Tuning the density of NaI (rock salt) through the biaxial strain in the (001) plane

In this exercise we ask at which biaxial strain in the (001) plane the density of NaI (rock salt) reaches 3.67 g/cm³, within 0.01 g/cm³. We answer the question with PBEsol calculations in VASP 6.6.1. Only -1.2, 0, +1.2 and +2.4 % are available as settings for the runs, and any answer must be chosen from among them.

The first calculation, at −1.2 %, yields 3.89 g/cm³. Our current result is too high, and we know that stretching a crystal usually lowers its density. This tells us which side of the range to search, and the next run, with 0 %, gives 3.81 g/cm³. The linear estimate based on the last two runs is about +2.1 %. Since +2.4 % is the nearest setting we have, we run there and find 3.67 g/cm³. The result is within the accepted tolerance, so we can stop.